We want the biaxial strain in the (0001) plane at which NaBiS2 (R-3m) has a minimum optical phonon frequency of 84.2 cm⁻¹. A tolerance of 0.6 cm⁻¹ is allowed. The runs use PBEsol in VASP. Only -1.6, -0.8, 0, +0.8 and +1.6 % can be used as settings.

We start at 0 %. The result is 92.3 cm⁻¹. This is too high. One run does not show which way to go. So a second run is made at -1.6 %. It gives 97.5 cm⁻¹. Draw a straight line through the last two points. It hits the target near +2.49 %. The next run is at +1.6 % and gives 84.6 cm⁻¹. This meets the target of 84.2 cm⁻¹. The search took three runs.